We searched among 8 crystals that contain sodium for one with a bulk modulus of 23 GPa, within 1 GPa, calculating the bulk modulus with r2SCAN in the unnamed code for one candidate at a time.

For each candidate, the formation energy obtained in earlier calculations is given in the table below.

```
candidate	formation energy (eV/atom)
Na3TlTe3 (Pm-3m)	-0.647
NaTaO3 (R3c)	-2.894
NaIn2 (P6_3/mmc)	-0.231
K3NaS2O8 (P-3m1)	-2.037
NaMgBi (P4/nmm)	-0.530
Na2HgSI (P4/mmm)	-0.978
KNa2CuO2 (I4mm)	-1.233
NaH3SeO5 (Cc)	-1.115
```

Since earlier results for crystals that contain sodium show that a lower bulk modulus is mostly found where the formation energy is higher, the search was directed accordingly.

The initial calculation, for KNa2CuO2, gives 44 GPa.

This is above the target, so we turned to a crystal with a higher formation energy, namely Na3TlTe3 (-0.647 eV/atom), which gives 24 GPa.

This candidate is accordingly the crystal in question, which brought the search to an end.